# Looking for a target Fermi velocity among crystals that contain ruthenium

Using PBE in Quantum ESPRESSO, we calculate the Fermi velocity of 11 crystals that contain ruthenium one by one until one comes within 0.1 ×10⁵ m/s of 2.7 ×10⁵ m/s. Here is the mean nearest-neighbour distance of each candidate, taken from earlier calculations.

\begin{tabular}{lrr}
\hline
candidate & structure & mean nearest-neighbour distance (Å) \\
\hline
TiTaCuRu & F-43m & 2.702 \\
NiRu & P4/mmm & 2.595 \\
PtRu3 & P-6m2 & 2.644 \\
LiCrRu2 & Heusler & 2.525 \\
MgRuP2 & R3m & 2.318 \\
ZrRuSi2 & P4/mmm & 2.766 \\
Fe2NiRu & P4/mmm & 2.513 \\
NbRu3 & Cu3Au type & 2.752 \\
CoRuSi2 & P4mm & 2.335 \\
Hf2NiRu & P4/mmm & 2.779 \\
AgRu & R-3m & 2.752 \\
\hline
\end{tabular}

The choice is guided by a trend seen in earlier results for crystals that contain ruthenium: the ones with a larger mean nearest-neighbour distance mostly have a higher Fermi velocity.

Our first calculation is for LiCrRu2. The result is 3.5 ×10⁵ m/s.

That is too high. The next candidate, CoRuSi2, has a smaller mean nearest-neighbour distance (2.335 Å) and gives 2.7 ×10⁵ m/s.

The result falls inside the tolerance, so this crystal is the one we were after.